There are 14 candidates, all crystals of space group Amm2 that contain sulfur. The goal is a band gap of 0.75 eV, with a tolerance of 0.06 eV. Calculations use PBEsol in VASP, one crystal at a time.

The formation energy of every candidate is known from earlier calculations. It is listed below.

```json
[
  {"candidate": "KNbS3", "formation energy (eV/atom)": -1.0048},
  {"candidate": "Cd4SeS3", "formation energy (eV/atom)": -0.5972},
  {"candidate": "Hg4Te2SeS", "formation energy (eV/atom)": -0.1412},
  {"candidate": "Mg3ZnTeSe2S", "formation energy (eV/atom)": -0.9438},
  {"candidate": "MgCd3Se2S2", "formation energy (eV/atom)": -0.7625},
  {"candidate": "GeSnPb2S6", "formation energy (eV/atom)": -0.3709},
  {"candidate": "Hg4TeSeS2", "formation energy (eV/atom)": -0.1504},
  {"candidate": "Cd2Pb4TeSe4S", "formation energy (eV/atom)": -0.4353},
  {"candidate": "Cs5KS6", "formation energy (eV/atom)": -0.9829},
  {"candidate": "Ag2HgSnSe2S2", "formation energy (eV/atom)": -0.2159},
  {"candidate": "Mg2Pb4TeSe4S", "formation energy (eV/atom)": -0.6629},
  {"candidate": "SrCdS2O8", "formation energy (eV/atom)": -1.8842},
  {"candidate": "CdHg3SeS3", "formation energy (eV/atom)": -0.2758},
  {"candidate": "NaLiTa2S6", "formation energy (eV/atom)": -0.8525}
]
```

Earlier results cover crystals of space group Amm2 that contain sulfur. In these, the band gap is mostly smaller where the formation energy is higher. The search uses this as a guide. The first candidate is MgCd3Se2S2. Its band gap comes out at 1.08 eV. The result exceeds the target. So the search moves to a higher formation energy, picking Cd4SeS3 (-0.5972 eV/atom). The result is 0.76 eV. This is the crystal sought. The search ends.